Question: which of 9 crystals of space group C2/m has an effective hole mass of 0.429 mₑ, within 0.040 mₑ? The effective hole mass is calculated with LDA in Quantum ESPRESSO 7.5, one candidate at a time. The geometries come from a prior relaxation with PBEsol.

From earlier calculations, the candidates have the following band gaps:

| candidate | band gap (eV) |
|---|---|
| Pb5Te4S | 0.45 |
| Ba2LaNbO6 | 3.09 |
| Li3Al2GaO6 | 5.20 |
| Li3AlGa2O6 | 4.48 |
| Ca6AsP2I3 | 1.41 |
| Sc2AlN3 | 0.30 |
| NaIn2AgS4 | 0.72 |
| Ca6As2PI3 | 1.37 |
| YSc2Al3N6 | 0.86 |

In earlier results for crystals of space group C2/m, band gaps and effective hole masses mostly rise together. A larger band gap thus suggests a larger effective hole mass.

The first candidate is Li3AlGa2O6. Its effective hole mass comes out as 1.595 mₑ.

To lower the result, the next crystal has a smaller band gap: Pb5Te4S, 0.45 eV, giving 0.104 mₑ.

A straight line through the last two results puts the target at a band gap of about 1.33 eV. Of those left, Ca6As2PI3 (1.37 eV) is nearest and gives 0.569 mₑ.

The last two results give a linear estimate of about 1.09 eV for the band gap. Among the rest, YSc2Al3N6 (0.86 eV) is nearest. It gives 0.467 mₑ.

After four runs, YSc2Al3N6 meets the target with 0.467 mₑ.